We now use UPET and PET-MAD-S 1.6 to find out at what pressure the lattice parameter a of Sb4N3F3 (C2/m) comes to 12.301 Å, allowing a tolerance of 0.060 Å. We are limited to a fixed set of settings here, namely 0, 3, 6 and 12 GPa, so no other values can be chosen.

The first run, at 0 GPa, gives 12.707 Å. With the value currently too high, we can use the fact that pressure usually shortens the lattice parameters. This points us to 6 GPa, which gives 11.940 Å. Fitting a straight line to the last two runs puts the target at about 3.2 GPa. Running at the nearest available setting, 3 GPa, we obtain 12.274 Å. This is near enough to 12.301 Å, so we stop after three runs.